### Which biaxial strain in the (0001) plane gives CrWSe2S2 (P3m1) the required volume per atom

We search for the biaxial strain in the (0001) plane that brings the volume per atom of CrWSe2S2 (P3m1) to 17.46 Å³ within 0.04 Å³, using PBE+D3(BJ) in VASP. The available runs cover -3, -2, -1 and 0 % and no settings in between.

At 0 %, the first run yields 17.75 Å³.

The current result is too high, and stretching a crystal usually gives it more volume. The search therefore tries -1 % next and obtains 17.46 Å³. That meets the target of 17.46 Å³ within the tolerance, and the search stops.